The aim here is to find the pressure at which Si (Ia-3) has a density of 2.666 g/cm³, to within 0.006 g/cm³. The runs were done with PET-MAD-S 1.6 in UPET. Calculations are available only at the following settings: 0, 1.5, 3 and 4.5 GPa.

The search begins at 0 GPa, which gives 2.541 g/cm³. The value so far is too low. Since pressure raises the density, the next setting to try is 1.5 GPa, which gives 2.584 g/cm³. From the last two runs, a linear estimate places the target at about 4.4 GPa. At 4.5 GPa, the closest available setting, the result is 2.664 g/cm³. The search is finished: the result lies within the tolerance, reached in three runs.